To answer at which pressure the minimum direct gap of KBrO3 (R3m) reaches 3.865 eV within 0.030 eV, runs with rSCAN in GPAW are carried out. Before these calculations, all structures were relaxed with r2SCAN. Only the settings 0, 1.5, 3 and 4.5 GPa were available for the runs.

At 0 GPa, the first run yields 4.058 eV. A value that is too high at an end of the range leaves just one direction to go. So the search moves to 3 GPa. This run gives 3.682 eV. From a straight line through the last two points, about 1.5 GPa should reach the target. Running at the nearest setting, 1.5 GPa, gives 3.854 eV. With this value inside the tolerance, the search is complete after three runs.